Target: a volume per atom of 12.58 Å³ ± 0.02 Å³ for CoSi2 (fluorite). Runs with PBEsol in VASP 6.6.1 vary the biaxial strain in the (001) plane until the target is met. Runs are possible only at -1.6, -0.8, 0, +0.8 and +1.6 %.

Starting at -1.6 %, the calculation returns 12.36 Å³. The current result is too low. It is known that stretching a crystal usually gives it more volume. This points to 0 %, which gives 12.50 Å³. By a straight line through the two latest runs, the target falls at about +0.91 %. The closest setting, +0.8 %, yields 12.57 Å³. The result is close enough to the target of 12.58 Å³. The search stops here.